## MnCoP (Pnma): matching a target lattice parameter b through the share of Mn replaced by Fe

The task was to find the share of Mn replaced by Fe that brought the lattice parameter b of MnCoP (Pnma) to 3.4259 Å, within 0.0040 Å. Each run was a PBEsol calculation done in VASP. We restricted ourselves to 0, 25, 50, 75 and 100 %, because no calculations could be carried out at any other setting.

The first run, at 50 %, gave 3.4363 Å. We were above the target and did not yet know the direction, so we tested 25 %. The result was 3.4247 Å. This was within the tolerance, so the search stopped here. If we interpolated between our runs, exactly 3.4259 Å would come at about 27.6 %.